Searching crystals of space group P2/m for a wanted volume per atom

We search 8 crystals of space group P2/m for one whose volume per atom equals 16.9 Å³ within 0.4 Å³. Each candidate in turn gets a calculation with PET-OMAD-S in UPET 0.3.1.

Each candidate comes with a known mean atomic mass, as listed below:

| candidate | mean atomic mass (u) |
|---|---|
| Ta3V | 148.4 |
| Mg4TeSe2S | 51.9 |
| ZrHf2TiN4 | 69.0 |
| Au3PtSn4 | 157.6 |
| Zr2TiN3 | 45.4 |
| Al2CuAu | 78.6 |
| Hf2TiN3 | 74.5 |
| HfTa2C3 | 96.1 |

Among crystals of space group P2/m, a higher mean atomic mass mostly goes with a larger volume per atom, as earlier results show. The search uses this to choose its candidates.

The first candidate, HfTa2C3, gives 11.3 Å³. Too low, so we pick a crystal with a higher mean atomic mass, namely Ta3V at 148.4 u. It yields 16.6 Å³. That matches the target of 16.9 Å³, and the search stops after two runs.